**Finding a crystal with a chosen band gap among crystals that contain chlorine**

Among 8 crystals that contain chlorine, a crystal is sought whose band gap is 5.84 eV, within 0.20 eV. Each candidate is calculated in turn with r2SCAN+rVV10, using VASP. Known values of the mean atomic mass for the candidates are as follows.

| candidate | structure | mean atomic mass (u) |
|---|---|---|
| YBeCl5 | P4/mmm | 39.31 |
| NaCl | rock salt | 29.22 |
| Cs2RbCl3 | R-3m | 76.27 |
| SrCl2 | R3m | 52.84 |
| HgGeCl4 | I-4 | 69.17 |
| AgCl | Cmcm | 71.66 |
| KCl | rock salt | 37.27 |
| YCuCl4 | I-4 | 49.04 |

Previous calculations on crystals that contain chlorine show a tendency for the band gap to be smaller when the mean atomic mass is higher, and this informs the selection.

Starting with YCuCl4, the result is 2.20 eV. Since the result is too low, KCl is chosen next for its lower mean atomic mass of 37.27 u. The result is 5.81 eV. With the target at 5.84 eV, this result is close enough, and the search concludes with this crystal.